# A search among crystals that contain tin for a prescribed density

The target is a density of 4.4 g/cm³, within 0.1 g/cm³, among 9 crystals that contain tin. The density is obtained for one candidate at a time from PBE+D3(BJ) calculations in VASP. The table below lists the candidates together with their mean atomic masses, which are already known.

| candidate | structure | mean atomic mass (u) |
|---|---|---|
| MoSnTeS3 | P3m1 | 73 |
| Sn3SeS5 | P3m1 | 66 |
| NbSn2Te3Se3 | P3m1 | 106 |
| VSn2Se3S3 | P3m1 | 69 |
| TaSn2Te6 | P-3m1 | 132 |
| Ta3SnS8 | Imm2 | 77 |
| TaW2SnS8 | Pmm2 | 77 |
| ZrSn4S10 | P-3m1 | 59 |
| VSnS4 | P-6m2 | 50 |

Within crystals that contain tin, earlier results show a higher density mostly accompanying a higher mean atomic mass, which guides the selection. For Sn3SeS5, the first candidate, the calculated density is 4.8 g/cm³. With the value too high, ZrSn4S10 is chosen next for its lower mean atomic mass of 59 u. Its result is 4.4 g/cm³. This crystal is the one looked for, and no further candidates need to be examined.